Using CP2K at the PBE level, we search for the strain along [0001] under uniaxial stress that brings the transverse strain of WC (WC type) to -0.210 % within 0.040 %. The accessible settings are limited to -2.4, -1.2, +1.2 and +2.4 %.

At +2.4 %, the initial calculation yields -0.399 %.
At this stage the result is too low. It is known that a crystal that is stretched in one direction usually shrinks across it. The search therefore moves to -1.2 %, which yields 0.212 %.
Following a straight line through the latest pair of runs points to roughly +1.3 %. The calculation at +1.2 % returns -0.205 %.
Agreement with the target of -0.210 % is within the tolerance, which concludes the search after three runs.

In order of execution, the calculations discussed above are as follows.

```json
[
  {"strain (%)": 2.4, "transverse strain (%)": -0.399},
  {"strain (%)": -1.2, "transverse strain (%)": 0.212},
  {"strain (%)": 1.2, "transverse strain (%)": -0.205}
]
```